**Screening crystals that contain strontium for a given longitudinal speed of sound**

Which of 12 crystals that contain strontium has a longitudinal speed of sound of 5.0 km/s, within 0.1 km/s? We calculate the longitudinal speed of sound for one candidate at a time with PET-OMat-S in UPET.

Below we list the mean atomic mass, which is already available for all candidates.

| candidate | mean atomic mass (u) |
|---|---|
| SrLi2Si2 (I4/mmm) | 32 |
| SrPd2 (cubic Laves) | 100 |
| SrMgZnN2 (P2/c) | 41 |
| SrEu3O4 (Pm-3m) | 76 |
| Sr2CaMgCu4Sb4 (C2/m) | 82 |
| Sr3Mn2O8 (R-3m) | 39 |
| BaSrSi (half-Heusler) | 84 |
| BaSrAl2Pt2 (Pmm2) | 112 |
| Sr2PCl (R-3m) | 60 |
| SrZrBi2 (R-3m) | 149 |
| SrFe2PbO6 (P4/mmm) | 50 |
| Sr7Mg (P-6m2) | 80 |

The choice is guided by earlier results for crystals that contain strontium: those whose mean atomic mass is higher mostly have a longitudinal speed of sound that is lower.

First up is SrPd2, which gives 3.9 km/s.

The value falls short, so we move to SrEu3O4, with a lower mean atomic mass of 76 u, and obtain 4.9 km/s.

This crystal fits the target of 5.0 km/s, which ends the search.